The question is which of 13 crystals of space group Cmc2_1 has a band gap of 3.267 eV to within 0.200 eV. The band gap is obtained candidate by candidate from HSE06 calculations in VASP 6.6.1.

Earlier calculations provide the formation energy for each of the candidates, which we collect in the table below.

| candidate | formation energy (eV/atom) |
|---|---|
| Zn2GaNO2 | -1.22 |
| Si3GeC2 | 0.07 |
| CdHg2Se3 | -0.45 |
| Cu2SiS3 | -0.57 |
| Zn3TeS2 | -0.80 |
| Ag2SnTe2Se | -0.25 |
| K2S3 | -0.86 |
| BaSnPbO4 | -1.86 |
| CdHg2Se2S | -0.43 |
| Mg2CdSeS2 | -1.26 |
| BaSrSnO4 | -2.45 |
| BaMgF4 | -3.89 |
| Ga4SbAs3 | -0.39 |

Earlier results for crystals of space group Cmc2_1 show that those with a higher formation energy mostly have a smaller band gap, and we use this to guide the choice of the next candidate. For the first candidate, Zn2GaNO2, the calculation gives 2.609 eV. Since the result is below the target, we turn to a crystal with a lower formation energy, namely Mg2CdSeS2 (-1.26 eV/atom). It gives 3.398 eV. This is the crystal we were looking for, so the search ends here after two runs.